The aim was to find the pressure at which the lattice parameter c of BaCaW2O8 (I-4) reached 11.16 Å, within 0.04 Å. Calculations with r2SCAN in VASP were used to answer this. Runs were possible only at the following settings: 0, 5, 10 and 15 GPa.

A first calculation was made at 0 GPa. The result was 12.00 Å. At this point the result was too high. It is known that pressure usually shortens the lattice parameters. The search therefore moved to 5 GPa, which gave 11.66 Å. The direction was right but the distance too short, so 10 GPa was tried next and gave 11.38 Å. The last two runs, joined by a straight line, pointed to about 13.9 GPa. At 15 GPa, the closest available setting, the result was 11.14 Å. This value was accepted as within the tolerance, which ended the search.

The complete set of runs, in the order they were submitted, is given in the table that follows.

| pressure (GPa) | c (Å) |
|---|---|
| 0 | 12.00 |
| 5 | 11.66 |
| 10 | 11.38 |
| 15 | 11.14 |